## Finding the thickness of a film with (010) faces that gives ZnBeTeS (Cm) the desired ionisation energy

This section follows a search for the thickness of a film with (010) faces that brings the ionisation energy of ZnBeTeS (Cm) to 5.659 eV, with a tolerance of 0.010 eV, based on PBEsol runs in Quantum ESPRESSO 7.5. Runs are available at 3.9, 5.8, 7.7 and 9.7 Å and at no other settings, which means the setting in question can only be one of these.

At 7.7 Å, the first value obtained is 5.724 eV. Since the value is too high and one run cannot indicate the direction, a second calculation is carried out at 5.8 Å, with a result of 5.737 eV.

Having gone the wrong way, the search continues on the other side, at 9.7 Å, with a result of 5.654 eV. The target of 5.659 eV is reached at 9.7 Å, which gives 5.654 eV, after three runs.